For In2O3 (Ia-3), we want to find the pressure at which the lattice parameter a comes to 10.0875 Å, within 0.0100 Å. We answer this with calculations using PBE in GPAW 26.7.0. To answer this, we work with a short list of settings: 0, 3, 6, 9 and 12 GPa. No other settings can be used for the runs.

Our first calculation is at 6 GPa, and the result is 10.1423 Å.

At this point the result is too high. Here a basic fact helps us: pressure usually shortens the lattice parameters. Following it, we choose 9 GPa for the next run and obtain 10.0862 Å.

That result lies within the tolerance, and we can stop here. The search took two runs.